This search runs through 15 crystals of space group P3m1 one by one. It stops at a maximum zone-centre phonon frequency without LO shift of 300 cm⁻¹, within 30 cm⁻¹. All calculations use PBEsol in VASP 6.6.1. Earlier calculations give the volume per atom of each candidate:

<table>
<tr><th>candidate</th><th>volume per atom (Å³)</th></tr>
<tr><td>Cd3HgS4</td><td>25.00</td></tr>
<tr><td>B2AsP</td><td>12.56</td></tr>
<tr><td>Zn4SiGeO8</td><td>10.94</td></tr>
<tr><td>TiWN</td><td>11.94</td></tr>
<tr><td>Ga2AsN</td><td>16.63</td></tr>
<tr><td>Zn2BeTeSe2</td><td>22.28</td></tr>
<tr><td>Al2SbP3</td><td>23.29</td></tr>
<tr><td>Hg4TeSeS2</td><td>28.57</td></tr>
<tr><td>ZnCdSnTe3</td><td>34.91</td></tr>
<tr><td>SiC5</td><td>7.19</td></tr>
<tr><td>Mg2AsCl</td><td>22.86</td></tr>
<tr><td>CaZnHgS3</td><td>24.71</td></tr>
<tr><td>GaCuTeO</td><td>18.14</td></tr>
<tr><td>B2SbAs</td><td>15.75</td></tr>
<tr><td>InB2SbP2</td><td>17.94</td></tr>
</table>

Earlier results for crystals of space group P3m1 show a trend. Those with a larger volume per atom mostly have a lower maximum zone-centre phonon frequency without LO shift. This guides the choice.

The search starts with Al2SbP3. The result is 452 cm⁻¹. The value lies above the target. A candidate with a larger volume per atom is needed. Hg4TeSeS2, at 28.57 Å³, gives 255 cm⁻¹. The linear estimate calls for a volume per atom near 27.36 Å³. The closest remaining candidate is Cd3HgS4, with 25.00 Å³. The result is 294 cm⁻¹. The result matches 300 cm⁻¹. This crystal is the answer.